Goal: among 12 crystals of three elements, find one whose minimum direct gap is 1.1 eV, allowing 0.1 eV either way. We run vdW-DF2 in SIESTA for one candidate at a time.

Here is the formation energy of each candidate, taken from earlier calculations.

```
candidate	formation energy (eV/atom)
Mg3Zn5O8 (Pm)	-2.23
K5NaS3 (P-62m)	-1.27
Mg3Zn5O8 (C2)	-2.23
Si2GeO6 (C2)	-2.33
SrWS4 (I4_1/a)	-1.44
Mg2Zn3O5 (R3m)	-2.41
K5NaSe3 (P-62m)	-1.17
K5NaTe3 (P-62m)	-1.03
TiPbBr6 (R3)	-1.58
Zn2P2O7 (C2/m)	-2.08
TiPbCl6 (R3)	-1.87
Mg3Zn5O8 (Amm2)	-2.23
```

Earlier results for crystals of three elements show that those with a higher formation energy mostly have a smaller minimum direct gap. We use that to pick the next candidate.

1. Starting with TiPbBr6, we get 1.3 eV.
2. That is too high. The next candidate, SrWS4, has a higher formation energy (-1.44 eV/atom) and gives 1.2 eV.

So this crystal matches within the tolerance, and the search stops here.